For LiS (P6_3/mmc), the share of S replaced by Se is changed until the band gap comes to 2.58 eV, within 0.08 eV. Method: PBE0@PBE. Program: GPAW. Before these calculations, all structures had been relaxed with r2SCAN. Runs are available only at 0, 25, 50, 75 and 100 %.

Run 1 at 25 % gives 2.39 eV. That is too low. One run does not show which way to go. A second run is made at 0 %. It gives 2.80 eV. No setting meets the target. The target of 2.58 eV lies between the results for 0 % and 25 %, but neither is within the tolerance. The closest is 25 %, with 2.39 eV. A straight line between the two results reaches 2.58 eV at about 13 %.